We searched 11 crystals of three elements for one with a minimum direct gap of 3.730 eV, within 0.100 eV, computing the minimum direct gap of each candidate in turn with r2SCAN in VASP. Each structure was first relaxed with PBEsol, and these calculations started from the result. Below, each candidate is shown with its known mean atomic mass.

| candidate | mean atomic mass (u) |
|---|---|
| YScO3 (P6_3/mmc) | 36 |
| Sr3GaN3 (P6_3/m) | 54 |
| Al2GaN3 (Cm) | 28 |
| Si4SnC5 (R3m) | 29 |
| HfNiSi (half-Heusler) | 88 |
| Na4H3F (Pm-3m) | 14 |
| ScInN2 (Cm) | 47 |
| NaHO (P2_1/m) | 13 |
| SrCdO2 (P4/mmm) | 58 |
| Mg3Te2Se (Imm2) | 68 |
| Rb4ZrSe4 (P-43m) | 83 |

Since crystals of three elements with a higher mean atomic mass have mostly shown a smaller minimum direct gap in earlier results, the candidates are chosen with this in mind.

A first calculation for Mg3Te2Se yields a minimum direct gap of 2.854 eV.

As this falls short of the target, we moved to Sr3GaN3, a crystal with a lower mean atomic mass (54 u), which gives 1.023 eV.

The outcome for Sr3GaN3 runs against the rule of thumb, showing that the mean atomic mass does not account for everything. The search continued. Since the result is too low, we chose NaHO, whose mean atomic mass is lower at 13 u, and obtained 3.675 eV.

With this the target of 3.730 eV is met within the tolerance, and this crystal is the answer.